## Which of the crystals that contain sulfur meets the minimum direct gap requirement

We look for a crystal with a minimum direct gap of 1.449 eV, within 0.080 eV, among 15 crystals that contain sulfur. Candidates are calculated one at a time with rSCAN, using GPAW. All calculations used structures that had been relaxed beforehand with r2SCAN+D3(BJ). Each candidate's mean atomic mass is already available and is shown in the table below.

| candidate | structure | mean atomic mass (u) |
|---|---|---|
| Ga7InSe7S | P3m1 | 74.23 |
| GaIn3S4 | Cm | 67.80 |
| Ga8Te3Se3S2 | Pm | 77.60 |
| HfTiS4 | P-3m1 | 59.10 |
| MoTeS | R3m | 85.20 |
| Al2SeS | P-3m1 | 41.25 |
| ZrS2 | CdI2 type | 51.78 |
| SnS2 | Ibam | 60.94 |
| Ga2SeS | R3m | 62.62 |
| GaInSeS | R3m | 73.89 |
| In8Te3Se3S2 | Pm | 100.15 |
| SiS2 | Ibam | 30.74 |
| SiS2 | P4_2/nmc | 30.74 |
| HfS2 | CdI2 type | 80.87 |
| MoSeS | Cm | 68.99 |

Earlier results for crystals that contain sulfur show that those with a higher mean atomic mass mostly have a smaller minimum direct gap. This guides the choice of candidates.

A first calculation for Ga2SeS gives a minimum direct gap of 1.735 eV. This is too high, so the next candidate has a higher mean atomic mass: MoSeS, whose mean atomic mass is 68.99 u. It gives 1.514 eV. That value is close enough to 1.449 eV, so this crystal is the one sought, found after two runs.